Screening of crystals that contain lead for a target mean nearest-neighbour distance

The question addressed is which of 11 crystals that contain lead has a mean nearest-neighbour distance of 3.056 Å, within 0.040 Å. The mean nearest-neighbour distance is calculated one candidate at a time with r2SCAN in the unnamed code.

For all candidates, the mean atomic mass is known in advance. The values are given in the following table.

```
candidate,structure,mean atomic mass (u)
La5Pb3Cl,P6_3/mcm,150
SrPb2Cl6,I4/mmm,79
ZrPbSeO2,P4/mmm,82
SiPbAs2,I-42d,96
ScPb2BiO6,Fm-3m,76
HfTiPb2O6,P4mm,74
ZnPb2Te2Se,I4/mmm,136
Cs3SnPb2Br9,P-3m1,110
LaTaPb2O6,Pmm2,83
Cd2Pb2Te3Se,Pmmm,138
SrPbO2,P4/mmm,82
```

Earlier results for crystals that contain lead show that those with a higher mean atomic mass mostly have a larger mean nearest-neighbour distance. This trend is used to guide the choice of candidates. A first calculation was made for ZnPb2Te2Se, giving 2.691 Å. The value is too low. The search moves to a higher mean atomic mass. For La5Pb3Cl, with 150 u, the result is 3.250 Å. A straight line through the last two results puts the target at a mean atomic mass of about 145 u. Of the remaining candidates, Cd2Pb2Te3Se comes nearest (138 u), and it gave 3.061 Å. This is the crystal that was looked for, and no further candidates are examined. In total, three runs were required.